This search aimed to find the share of As replaced by Sb that brings the density of AlInAsP (R3m) to 4.18 g/cm³, within 0.01 g/cm³. All runs used PBE in VASP. Calculations could be set up at 0, 25, 50, 75 and 100 % and at no other settings.

Starting at 0 %, we obtained 4.13 g/cm³. After the first run at the end of the range gave too low a value, the only settings left were on one side of it. We ran 25 % next. The result was 4.19 g/cm³. This was close enough to 4.18 g/cm³, which ended the search after two runs.